At which share of Rb replaced by Cs does the density of RbGa3 (I-4m2) come to 4.954 g/cm³, within 0.040 g/cm³? This is determined with PET-OMat-S in UPET. Computations were restricted to 0, 33.3, 66.7 and 100 %.

The first run, at 33.3 %, gives 4.882 g/cm³.

This falls short of the target, and a single point does not show which way to move. A run at 100 % gives 5.219 g/cm³.

With the target between the values at 33.3 % and 100 %, the next run is at the intermediate setting 66.7 %. It gives 5.060 g/cm³.

No setting meets the tolerance. The target 4.954 g/cm³ lies between the results for the neighbouring settings 33.3 % and 66.7 %, and neither is close enough. The closest is 33.3 %, with 4.882 g/cm³. Linear interpolation reaches the target at about 47 %.